**Finding a crystal with a chosen effective hole mass among crystals of space group Cm**

Which of 8 crystals of space group Cm has an effective hole mass of 0.7 mₑ, within 0.1 mₑ? The effective hole mass is calculated with mBJ in VASP, one candidate at a time. Before these calculations, the structures were relaxed with PBEsol, which is not the method used here.

For each candidate, previous calculations provide the band gap, as shown below.

| candidate | band gap (eV) |
|---|---|
| Al3As2P | 2.2 |
| Zn3HgS4 | 2.5 |
| AlIn2As3 | 1.2 |
| MgZn3Hg2S6 | 2.1 |
| Mg2CdHgTe4 | 1.8 |
| AlIn2N3 | 1.6 |
| AlIn2Sb3 | 0.9 |
| AlIn2P3 | 2.3 |

Among crystals of space group Cm, a larger band gap has in earlier results mostly gone with a larger effective hole mass. The search makes use of this.

1. The search begins with Al3As2P. Its effective hole mass is calculated as 0.3 mₑ.
2. As the value is below the target, Zn3HgS4 is tried next, having a larger band gap (2.5 eV). It yields 0.7 mₑ.

This lies within the tolerance of the target, and the crystal is the one looked for. The search ends after two runs.